## Pressure required for a specified mean nearest-neighbour distance in Si5Ge2 (Cm)

For Si5Ge2 (Cm), the pressure is varied until the mean nearest-neighbour distance equals 2.3491 Å within 0.0010 Å. Each run is a PBEsol calculation in GPAW. Runs are available only at the following settings: 0, 1, 2 and 3 GPa.

At 0 GPa, the first result is 2.3654 Å. Value so far: too high. Known behaviour: pressure usually brings the atoms closer together. Next setting: 2 GPa, result 2.3486 Å. The target of 2.3491 Å is met within tolerance, and the search stops here.